## Searching crystals that contain rubidium for the desired band gap

Among 8 crystals that contain rubidium, the one with a band gap of 5.931 eV, within 0.200 eV, was sought by calculating one candidate after another with PBE in the unnamed plane-wave code.

For each candidate, the formation energy is already known from previous calculations and is shown below.

| candidate | formation energy (eV/atom) |
|---|---|
| RbKLu2S4 (C2/m) | -1.8409 |
| RbScO2 (P6_3/mmc) | -2.6496 |
| Rb3As (P6_3/mmc) | -0.2685 |
| RbMg2AsSe (I-4m2) | -0.7405 |
| Cs2Rb3KBr6 (Cmmm) | -1.7899 |
| Rb2NiTe2 (Immm) | -0.6528 |
| RbBe2BO3F2 (R32) | -2.8340 |
| Rb2TaCl6 (Fm-3m) | -1.6698 |

Among crystals that contain rubidium, a higher formation energy has mostly gone along with a smaller band gap in earlier results, which served as a guide in this search.

The first calculation, for RbKLu2S4, gives a band gap of 2.343 eV.

Since the result lies below the target, the next candidate has a lower formation energy. It is RbBe2BO3F2, at -2.8340 eV/atom, and it gives 5.911 eV.

This is the crystal that was sought, and the search ends here.